## Determination of the biaxial strain in the (001) plane at which HfTiO4 (C2/m) attains a target volume per atom

It was to be determined at which biaxial strain in the (001) plane the volume per atom of HfTiO4 (C2/m) comes to 14.34 Å³ within 0.04 Å³. Calculations were performed with SevenNet 0.13.0 at the SevenNet-l3i5 level. Calculations can be performed only at the following settings: 0, +1.5, +3 and +4.5 %.

The first run, at +1.5 %, gave 13.74 Å³. So far the result is too low. It is known that stretching a crystal usually gives it more volume. Accordingly, +3 % is chosen as the next setting, and 14.03 Å³ is obtained. According to a straight line through the last two runs, the target lies at about +4.6 %. The closest setting available, +4.5 %, gave 14.33 Å³. The tolerance is met, and the search is concluded with three runs in total.